**Candidates among crystals of space group Cmc2_1 for a required band gap**

For 14 crystals of space group Cmc2_1, the band gap is computed one by one with HSE06 using VASP, until a value of 2.535 eV within 0.100 eV is found. All crystal structures had first been relaxed with r2SCAN before the values were calculated. The following table gives the mean atomic mass, already known, for every candidate.

\begin{tabular}{lr}
\hline
candidate & mean atomic mass (u) \\
\hline
ScIn2N3 & 52.8 \\
Mg2SbN3 & 35.4 \\
Ga3As2N & 62.2 \\
B3SbP2 & 36.0 \\
Cd2HgTe3 & 134.7 \\
Zn2PN3 & 34.0 \\
CdHg2SeS2 & 109.4 \\
Mg2AsN3 & 27.6 \\
BaSrHgP2 & 97.5 \\
Cu2SiS3 & 41.9 \\
Cd3TeSe2 & 103.8 \\
In3As2P & 87.5 \\
Al2GaN3 & 27.6 \\
Al3As2P & 43.6 \\
\hline
\end{tabular}

In earlier results for crystals of space group Cmc2_1, the mean atomic mass and the band gap mostly change in opposite directions: a higher mean atomic mass is accompanied by a smaller band gap. The choice of candidates follows this trend. The first crystal calculated is Mg2AsN3, with a band gap of 4.114 eV. Too high a value calls for a higher mean atomic mass, and Ga3As2N, with 62.2 u, is calculated next, yielding 1.573 eV. A straight line through the last two results puts the target at a mean atomic mass of about 49.1 u. Of the candidates left, ScIn2N3 comes nearest, at 52.8 u. It gives 2.561 eV. This is the crystal that was sought, and the search ends after three runs.